In this example we had 11 crystals of space group P3m1 that contain silicon and wanted to find one with a minimum optical phonon frequency of 26 cm⁻¹, within 4 cm⁻¹. We calculated the minimum optical phonon frequency with PET-OMat-S in UPET, one candidate at a time.

The following table shows the volume per atom for each candidate, taken from earlier calculations.

| candidate | volume per atom (Å³) |
|---|---|
| NbSi2C3 | 11.805 |
| Si7PbC8 | 11.369 |
| Co6Ni2SiGe3 | 11.423 |
| CoNi2W2Si4 | 14.168 |
| Si4GeC5 | 10.815 |
| PdPt2Mo3Si3 | 17.532 |
| Si3Ge5 | 22.416 |
| Co2RuMo3Si3 | 15.065 |
| Si4Ge3Sn5 | 27.602 |
| Ta2NbVSi2 | 16.877 |
| Si5Ge | 20.889 |

We used a trend seen in earlier results for crystals of space group P3m1 that contain silicon: those with a larger volume per atom mostly had a lower minimum optical phonon frequency. This guided which candidate we picked.

Our first calculation was for Si7PbC8, which gave 57 cm⁻¹. This was too high, so next we chose a crystal with a larger volume per atom: Co2RuMo3Si3, whose volume per atom is 15.065 Å³. It gave 40 cm⁻¹. The last two results defined a straight line, which met the target at a volume per atom of about 18.109 Å³. We chose PdPt2Mo3Si3 (17.532 Å³) as the closest match and obtained 27 cm⁻¹. Since this matched the target of 26 cm⁻¹ closely enough, we had found the crystal we wanted.